**The entropy at 298 K of TiC (rock salt) as a function of share of Ti replaced by Nb**

For TiC (rock salt), we seek the share of Ti replaced by Nb at which the entropy at 298 K comes to 17.0 J/(K·mol of atoms) within 0.3 J/(K·mol of atoms), using PBEsol calculations in VASP. Calculations are available only at 0, 25, 50, 75 and 100 %, so the answer must be chosen from these settings.

At 25 %, the starting point, the result is 13.5 J/(K·mol of atoms). This is too low, and one run does not show which way to go, so a second run follows at 0 %. It gives 11.9 J/(K·mol of atoms). From a linear estimate based on the last two runs, the target should lie near 80 %. The run at 75 %, the nearest available setting, gives 15.6 J/(K·mol of atoms). A further step in the same direction, to 100 %, gives 17.1 J/(K·mol of atoms), the last one having fallen short of the target. The target is reached at 100 %, where the value is 17.1 J/(K·mol of atoms). In all, four runs were needed. Interpolating between the calculated settings, 17.0 J/(K·mol of atoms) itself corresponds to roughly 98.3 %.